Among 9 crystals of space group P3m1, we search for one with a density of 8.953 g/cm³ within 0.200 g/cm³, calculating each candidate separately with PBE+D3(BJ) in GPAW 26.7.0.

The following table gives the known mean atomic mass of each candidate.

| candidate | mean atomic mass (u) |
|---|---|
| Cu2SbBr | 82 |
| Ta4TeSe7 | 117 |
| MgZnAsCl | 50 |
| NaGaSeS | 51 |
| TaMo2SnSe4S4 | 78 |
| W4Se5S3 | 102 |
| ZrHfSnSe6 | 96 |
| Mg2AsBr | 51 |
| Zn3TeSeS | 72 |

Among crystals of space group P3m1, a higher mean atomic mass has mostly come with a higher density in earlier results. The search used this to decide which candidate to try. The first candidate is Zn3TeSeS, and its density comes out as 5.176 g/cm³. This is too low, so a crystal with a higher mean atomic mass is next: Ta4TeSe7, whose mean atomic mass is 117 u. It gives 8.988 g/cm³. This is within the tolerance, and the search ended after two runs with this crystal.